At which strain along [111] under uniaxial stress does the birefringence of MgO (rock salt) come to 0.0106, give or take 0.0008? We answer this with PBEsol runs in Quantum ESPRESSO 7.5. The available settings are limited to 0, +1, +2 and +3 %, and the answer must be sought among these.

We started at 0 % and got 0.0000. Since the first run already used an extreme setting and its value was too low, the search can only move one way. +2 % is next and gives 0.0108. This falls within the tolerance of the target, and the search ends after two runs. For the record, interpolation between runs puts exactly 0.0106 at about +1.96 %.